# Selecting from crystals that contain niobium by formation energy

We seek, among 11 crystals that contain niobium, a crystal whose formation energy is -1.630 eV/atom to within 0.100 eV/atom. Each candidate is calculated in turn using PBEsol in Quantum ESPRESSO 7.5. The table lists the known mean atomic mass of every candidate.

```
candidate     structure  mean atomic mass (u)
Nb3WO8             Immm                    49
Li2NbBiO6           R-3                    41
Ta2NbWO6             Cm                    73
NbW4             I4/mmm                   166
TiTaNb5N7            Cm                    57
Ta2Nb2RuMoN6        P-6                    69
NbCo2Cu          P4/mmm                    69
Na3LiNb4O12          R3                    32
Nb3Ir             Pm-3n                   118
Ta2NbCN2             Pm                    82
Zr4Nb3N7           C2/m                    53
```

The choice is guided by a trend seen in earlier results for crystals that contain niobium: a higher mean atomic mass mostly comes with a higher formation energy.

Start with Nb3WO8. The result is -2.438 eV/atom. The result falls short of the target. We therefore choose Ta2NbCN2, whose mean atomic mass is higher (82 u), and obtain -1.008 eV/atom. This result is too high. A crystal with a lower mean atomic mass is tried next. That is TiTaNb5N7, with a mean atomic mass of 57 u. It gives -1.312 eV/atom. The value exceeds the target, so the choice moves to a lower mean atomic mass. Zr4Nb3N7 (53 u) gives -1.646 eV/atom. The search therefore ends with this crystal.